Tuning the volume per atom of BaZr2PbO6 (Pmm2) by strain along [001] under uniaxial stress

The question here is which strain along [001] under uniaxial stress gives BaZr2PbO6 (Pmm2) a volume per atom of 15.23 Å³, within 0.01 Å³, and we settled it with MACE-MPA-0 calculations in MACE. Calculations are available only at -1.6, -0.8, 0, +0.8 and +1.6 %, so the answer is limited to these settings.

The first run, at -0.8 %, gives 15.29 Å³. Given that stretching a crystal usually gives it more volume, a value that is too high points toward -1.6 %, and the run there gave 15.24 Å³. The result falls within the tolerance, so no further runs are needed. In total the search took two runs.